This search looks for the thickness of a hydrogen-capped film with (10-10) faces at which SiGe3 (P6_3mc) reaches an electron affinity of 3.35 eV, within 0.03 eV. I ran the calculations with HSE06@PBE in GPAW. Structural relaxation was done separately, with LDA, before these runs. Only the settings 3.4, 6.8, 10.2 and 13.6 Å are open to me for calculations.

I started at 6.8 Å and obtained 3.18 eV.

The value is below the target. To find the direction, I tried 13.6 Å, which gave 3.36 eV.

The result lies within the tolerance of the target, so no further runs are needed.